There are 13 films with (100) faces that contain nitrogen to choose from. We look for one with an ionisation energy of 5.823 eV, within 0.100 eV, calculating one candidate at a time with r2SCAN in VASP 6.6.1.

For each candidate, the band gap is already known from previous calculations. The table below shows these values.

```
candidate       crystal structure    film  band gap (eV)
Hf2N2O(100)                  C2/m  17.7 Å            2.4
Au4IN(100)                  I-4m2   7.2 Å            1.0
Ga5AsP3N(100)                Imm2   7.5 Å            0.8
GaAlN2(100)                 P-4m2  14.1 Å            2.5
Li2CN2(100)                I4/mmm   3.7 Å            4.1
Sr4CoCuN4(100)               C2/m  12.4 Å            0.2
TaNO(100)                  P2_1/c   9.8 Å            2.0
YAl2N3(100)                P2_1/m  11.1 Å            0.2
Ga2AsN(100)                Pmn2_1   7.1 Å            1.6
Sc3InN4(100)               I4/mmm   4.5 Å            1.6
Al2GaInN4(100)                I-4  11.3 Å            0.6
ZnSiN2(100)                Pna2_1   5.2 Å            2.6
La2BiN(100)                P4/nmm   9.5 Å            0.7
```

Earlier work on films with (100) faces that contain nitrogen shows a common tendency. Those with the larger band gap mostly also have the higher ionisation energy. The next candidate is chosen with this in mind.

Starting with Sc3InN4(100), we obtain 4.034 eV. The result falls short of the target. We therefore turn to GaAlN2(100), whose band gap of 2.5 eV is larger. Its value is 5.831 eV. This meets the target of 5.823 eV within the tolerance. The crystal sought has been found after two runs.